To determine the biaxial strain in the (0001) plane at which MgZn3O4 (P3m1) attains an in-plane stress of 2.062 GPa, within 0.400 GPa, a series of LDA calculations was carried out in CP2K. Only the settings -2, -1, +1 and +2 % can be examined, as the runs are restricted to these values.

The search begins at -1 %, where the value is -2.315 GPa. It is known that more stretching needs more tensile stress. As the result so far was too low, the search continued with +1 %, yielding 2.038 GPa. This lies within the tolerance, and the search ended there.